At which pressure does the lattice parameter a of CsKMgSe2 (P-4m2) come to 4.769 Å, within 0.010 Å? This is answered by SevenNet-0+D3(BJ) calculations carried out in SevenNet. Results can be obtained at 0, 1.5, 3 and 4.5 GPa and at no intermediate or additional settings.

A first run is made at 0 GPa, giving 4.907 Å. It is known that pressure usually shortens the lattice parameters. With the current value too high, 1.5 GPa was therefore chosen next, and 4.831 Å was obtained. From a straight line through the last two results, the target is expected at about 2.7 GPa. The run at 3 GPa, the nearest possible, gives 4.763 Å. The target of 4.769 Å is thus met within the tolerance, and the search is concluded after three runs.